This search looks among 15 crystals that contain tantalum for one with a bulk modulus of 231 GPa, within 6 GPa. Candidates are calculated one by one with SevenNet-l3i5 in SevenNet.

We start from known values of the volume per atom. Earlier calculations give them for all candidates, as listed below.

```
candidate      structure  volume per atom (Å³)
TaNb2VP4              Cm                15.506
TaGaC2            P6_3mc                13.252
TaNbW2Mo2           Amm2                16.733
TaMo                Cmmm                17.003
Ta3V3C2N              P3                12.382
TaFeSb      half-Heusler                17.612
ScTaO4            P2_1/c                12.186
Ba2TaCoO6         P4/mmm                13.818
SrTa2PbO6          Fm-3m                13.602
TaNbN2              Pmma                10.873
TaO2                Pa-3                10.960
NaTaP2              R-3m                19.210
LiLa2TaO6         P2_1/c                13.321
Ba3Ti2TaO9        P4/mmm                13.600
ZrTa2CN2              Cm                12.563
```

For crystals that contain tantalum, earlier results link the volume per atom and the bulk modulus. A larger volume per atom mostly means a lower bulk modulus. The choice of candidates follows this rule. The search begins with Ba2TaCoO6. Its bulk modulus is 116 GPa. This is too low, so the next candidate has a smaller volume per atom: TaNbN2, with 10.873 Å³. It gives 325 GPa. A straight line through the last two points suggests a volume per atom of about 12.198 Å³. The candidate left that comes nearest is ScTaO4, with 12.186 Å³. It gives 195 GPa. Since the value is too low, we move to a smaller volume per atom. The candidate is TaO2 (10.960 Å³), which gives 232 GPa. This crystal meets the target. The search took four runs.